**Worked exercise: searching crystals that contain indium for a given maximum zone-centre phonon frequency without LO shift**

Calculations with PET-OMAD-S+D3(BJ) in UPET, one candidate at a time, are used to find which of 13 crystals that contain indium has a maximum zone-centre phonon frequency without LO shift of 386.41 cm⁻¹, within 20.00 cm⁻¹. Before the search, we gather the bulk modulus of each candidate from earlier calculations into a table.

```
candidate   structure  bulk modulus (GPa)
NaInCd2Se4      I-42m                  45
Ga2InSb3         P3m1                  50
YScInN3          Imm2                 185
In5As2P3         Imm2                  65
Sc2AlIn2N5        R3m                 213
Ga4In2AsP5         Cm                  76
AlInBN3            Cm                 214
Y2Sc3InN6        C2/m                 191
Ga4InN5         I-4m2                 176
Al2Ga5InS8       P3m1                  42
In2AsP          P-4m2                  64
ScInN2       I4_1/amd                 192
InAs3Se3S3        R3m                  51
```

For crystals that contain indium, earlier results suggest that the maximum zone-centre phonon frequency without LO shift tends to be higher when the bulk modulus is higher. We let this guide the search. A calculation for YScInN3 comes first and yields 550.62 cm⁻¹. This is too high, so we turn to a crystal with a lower bulk modulus: Ga4InN5, with 176 GPa. It gives 684.99 cm⁻¹. Contrary to the rule of thumb, Ga4InN5 takes us further from the target. Other factors besides the bulk modulus must play a role, and we carry on. Since the value is too high, we look for a lower bulk modulus. Ga4In2AsP5, at 76 GPa, gives 383.28 cm⁻¹. Since this crystal meets the target, the search is finished after three runs.